Which of these 12 crystals of space group P3m1 reaches a longitudinal speed of sound of 4.203 km/s, within 0.090 km/s? We find out by running PET-OMAD-S in UPET on one candidate after another. Here are the candidates with their known mean atomic mass:

<table>
<tr><th>candidate</th><th>mean atomic mass (u)</th></tr>
<tr><td>MgZnSe2</td><td>62</td></tr>
<tr><td>Sn2PbSe2S</td><td>106</td></tr>
<tr><td>MgCdTe2</td><td>98</td></tr>
<tr><td>InAu2Pd</td><td>154</td></tr>
<tr><td>ZnBe2Cd3Se5S</td><td>71</td></tr>
<tr><td>Al2Ga4Sb3P3</td><td>66</td></tr>
<tr><td>Ga3AsP2</td><td>58</td></tr>
<tr><td>MgCd2Te2Se</td><td>97</td></tr>
<tr><td>WGeC2</td><td>70</td></tr>
<tr><td>Zr2TaC2N</td><td>67</td></tr>
<tr><td>CuAsS2</td><td>51</td></tr>
<tr><td>In2CS</td><td>68</td></tr>
</table>

For crystals of space group P3m1, earlier results suggest a simple rule: a higher mean atomic mass mostly means a lower longitudinal speed of sound. We follow it here.

Starting with WGeC2, we get 5.576 km/s. Above the target, so we choose Sn2PbSe2S, whose mean atomic mass of 106 u is higher, and obtain 3.539 km/s. A straight line through the last two results puts the target at a mean atomic mass of about 94 u. Of those left, MgCd2Te2Se comes nearest (97 u), and it gives 3.366 km/s. The rule of thumb fails for MgCd2Te2Se, whose result moves away from the target. The mean atomic mass is not everything, so the search goes on. Since the result is below the target, we pick ZnBe2Cd3Se5S, with a lower mean atomic mass of 71 u. Result: 4.169 km/s. So this is the crystal we wanted, and the search ends here.